Picking a crystal by its formation energy among crystals of four elements

Which of these 9 crystals of four elements has a formation energy of −0.8489 eV/atom, within 0.0400 eV/atom? We calculate the formation energy one candidate at a time with r2SCAN in VASP 6.6.1.

We already have the mean nearest-neighbour distance for all candidates from earlier calculations. Here they are.

| candidate | structure | mean nearest-neighbour distance (Å) |
|---|---|---|
| AlTlAg2S4 | I-4 | 2.37 |
| Rb2Pt3Se2S2 | Cmmm | 2.69 |
| Ti2NbVO8 | C222 | 1.95 |
| YSc2Al3N6 | P2/m | 2.05 |
| Zr3WMo2N6 | P3m1 | 2.23 |
| Sr2CuSO6 | I4/m | 1.90 |
| Cs3P2Br4Cl5 | P1 | 2.63 |
| Ba4Ti3SnS12 | I4mm | 2.54 |
| CdMoSnO6 | P312 | 1.99 |

The choice follows a trend seen for crystals of four elements. Earlier results show that a larger mean nearest-neighbour distance mostly comes with a higher formation energy.

We start with Ba4Ti3SnS12: −1.7085 eV/atom. Below the target, so a larger mean nearest-neighbour distance is next: Rb2Pt3Se2S2 with 2.69 Å. Result: −0.8265 eV/atom. This is the crystal we were after, found after two runs.